Question: at which pressure does the volume per atom of TiH2 (fluorite) reach 6.723 Å³, within 0.010 Å³? Calculations with PBEsol in VASP 6.6.1 are used to answer it. Runs are available only at 0, 2, 4 and 6 GPa.

Run 1 was made at 0 GPa and gave 6.983 Å³.

So far the value is too high, and pressure lowers the volume per atom. On that basis 4 GPa is next. Outcome: 6.810 Å³.

The next setting comes from a straight line through the last two runs, which hits the target at roughly 6.0 GPa. Nearest available is 6 GPa, with 6.730 Å³.

That is within tolerance of the target, so the search stops here.